To find the biaxial strain in the (001) plane at which Si2CO6 (C2) has a minimum direct gap of 9.49 eV, within 0.01 eV, a series of PBE0@PBE calculations was run in GPAW. Before these calculations, all structures were relaxed with LDA. Only the settings -1.5, -1, -0.5 and 0 % were available for the runs.

The search begins at 0 %, with a result of 9.42 eV. The opening run sat at one end of the available settings, and the value it produced was too low. The remaining candidates all lie on one side, so −0.5 % comes next. Its result is 9.46 eV. A linear estimate from the last two results places the target near −0.87 %, so the next run is at −1 %, the closest available setting. It yields 9.49 eV. This meets the target of 9.49 eV within the tolerance, so the search stops after three runs.